The task is to find, among 13 crystals that contain niobium, a crystal with a density of states near the Fermi level of 0.7 states/eV per atom within 0.1 states/eV per atom. We calculate one candidate after another with PBE, using VASP 6.6.1. Earlier calculations give the mean nearest-neighbour distance of each candidate, as listed below.

```
candidate	structure	mean nearest-neighbour distance (Å)
NbSnPb2O6	Pmm2	2.0589
TiNb2N3	P-3m1	2.1690
MgHf2Nb	Pmm2	3.0155
TaNbP2	Imm2	2.5423
NbV2Si6	C2/m	2.5880
Nb2CuPt	P4/mmm	2.7068
TaNbSi2	Amm2	2.6627
NbGaCo2	P4/mmm	2.5400
Nb2BiPS4	P-3m1	2.5089
TaNbW2	C2/c	2.7917
TaNb4CN4	P-6m2	2.2262
HfTaNb2N4	C2/m	2.1879
NbMoN2	Imm2	2.1976
```

To choose the next candidate, I rely on earlier results for crystals that contain niobium: those with a larger mean nearest-neighbour distance mostly have a higher density of states near the Fermi level.

The search opens with Nb2BiPS4, which gives 0.3 states/eV per atom.

The value falls short of the target. We therefore try TaNbW2, which has a larger mean nearest-neighbour distance of 2.7917 Å, and obtain 0.7 states/eV per atom.

The search stops here, after two runs, because this crystal meets the target closely enough.